The aim is to find, among 8 crystals of space group P4/mmm, a crystal whose maximum zone-centre phonon frequency without LO shift is 112.35 cm⁻¹ to within 10.00 cm⁻¹. Candidates are calculated one after another using PET-MAD-S 1.6 in UPET 0.3.1. The table below lists the volume per atom of each candidate, taken from previous calculations.

```
candidate,volume per atom (Å³)
Ba2TiMoO6,12.96
Ti3NbN4,9.87
TaNb2Ru9,14.55
ZnInAg6,17.53
Sr6SiSN2,26.30
CsTlF2,24.54
HgSnTeSe,27.90
Cs2LiInI6,42.68
```

For crystals of space group P4/mmm, previous results indicate that the maximum zone-centre phonon frequency without LO shift is mostly lower where the volume per atom is larger. The choice of candidates is guided accordingly.

1. TaNb2Ru9 is calculated first. Its maximum zone-centre phonon frequency without LO shift is 213.35 cm⁻¹.
2. Since the value exceeds the target, the next candidate has a larger volume per atom. This is ZnInAg6 (17.53 Å³), which yields 156.76 cm⁻¹.
3. The value lies above the target. Moving to a larger volume per atom, the next choice is CsTlF2 (volume per atom: 24.54 Å³), with the result 200.64 cm⁻¹.
4. Against expectation, CsTlF2 gives a value further from the target. Volume per atom evidently does not decide the outcome alone, and the search proceeds. Being too high, the last result points to a larger volume per atom. HgSnTeSe, with 27.90 Å³, is calculated next and gives 112.63 cm⁻¹.

With this result inside the tolerance, the crystal is identified and the search stops.